This search runs through 11 crystals of space group Cm that contain arsenic one by one. It stops at a band gap of 1.632 eV, within 0.070 eV. All calculations use r2SCAN in GPAW 26.7.0. These calculations start from structures relaxed with LDA. Each candidate's mean atomic mass is listed below. No calculation is needed for it.

| candidate | mean atomic mass (u) |
|---|---|
| Al2Ga3As4P | 59.4 |
| Al2Ga2AsN3 | 38.8 |
| TaWMoAsP2 | 99.6 |
| TaWMoAs2P | 106.9 |
| Al2Ga3As3P2 | 55.0 |
| GaAlAs2 | 61.6 |
| AlGa6InAs6P2 | 67.0 |
| Al2Ga3As2P3 | 50.6 |
| Ta2W2Mo2As5P | 110.6 |
| Ga3AlAs4 | 67.0 |
| Al2Ga3As5 | 63.8 |

For crystals of space group Cm that contain arsenic, mean atomic mass and band gap tend to move in opposite directions. Earlier results show a higher mean atomic mass mostly paired with a smaller band gap. This steers the choice.

The opening candidate, TaWMoAsP2, yields 0.000 eV. This undershoots. The search turns to Al2Ga3As2P3, whose mean atomic mass is lower at 50.6 u. The result is 1.766 eV. By a linear estimate, the target lies near a mean atomic mass of 54.3 u. The next candidate is Al2Ga3As3P2 (55.0 u), the closest left. It gives 1.739 eV. Too high. GaAlAs2, with a higher mean atomic mass of 61.6 u, comes next. It yields 1.655 eV. This is the crystal that was looked for. The search took four runs.